Setting the uniaxial stress of Ti4In2CN (P-3m1) through the choice of strain along [11-20] under uniaxial stress

For Ti4In2CN (P-3m1), the strain along [11-20] under uniaxial stress giving a uniaxial stress of 3.700 GPa within 0.800 GPa is located with PBEsol calculations in VASP 6.6.1. Computations were restricted to -3, -1.5, +1.5 and +3 %.

The first run, at -1.5 %, gives -3.902 GPa. The current value is too low, and more stretching needs more tensile stress. Accordingly, +1.5 % is tried next and yields 3.684 GPa. This meets the target within tolerance, which ends the search.